The aim was to find the share of Se replaced by Te at which the band gap of Bi2SeO2 (I4/mmm) reached 0.16 eV, within 0.03 eV. This was determined by calculations with r2SCAN+D4 in the unnamed plane-wave code. The calculations were restricted to 0, 25, 50, 75 and 100 %, and no other settings were available.

Starting at 50 %, the calculation gave a value of 0.48 eV. This was higher than the target. A single result did not show in which direction to move, so the calculation was repeated at 0 %, which gave 0.87 eV. A straight line through the last two results reached the target at about 91 %. The nearest available setting was 100 %, which gave 0.17 eV. This value satisfied the tolerance set for the target, and the search finished after three runs in total.